The aim is to find the biaxial strain in the (001) plane at which the density of Fe (bcc) reaches 8.79 g/cm³, within 0.01 g/cm³. Calculations with LDA in GPAW are used to answer this. Runs can be performed at -1.6, -0.8, 0, +0.8 and +1.6 %, and at no settings in between.

We start at 0 %, where the calculation yields 8.85 g/cm³. At this point the result is too high. It is known that stretching a crystal usually lowers its density. This points the search toward +1.6 %, where the value is 8.72 g/cm³. A straight line through the last two runs reaches the target at about +0.74 %. The nearest available setting is +0.8 %, which gives 8.79 g/cm³. That value is close enough to the target of 8.79 g/cm³, and no further runs are needed.

The table below lists all runs described above, in the order in which they were made.

```
strain (%)  density (g/cm³)
0                      8.85
1.6                    8.72
0.8                    8.79
```